The question is at which biaxial strain in the plane normal to [111] the pressure of MgTe (zinc blende) reaches 0.31 GPa, within 0.07 GPa. I answered it with PBEsol calculations in the unnamed code. The choice is limited to -2.5, -2.08, -1.67, -1.25, -0.83, -0.42, +0.42, +0.83, +1.25 and +1.67 %, so any answer has to be one of those.

The first run, at +1.67 %, gives −0.67 GPa. At this point the result is too low. The physics helps here: stretching a crystal lowers the pressure in it. So +0.83 % is the sensible next step, and it returns −0.34 GPa.

Drawing a straight line through the last two points puts the target near −0.82 %. The closest setting I can use is −0.83 %, and it gives 0.34 GPa. That is within the tolerance, so the search stops here.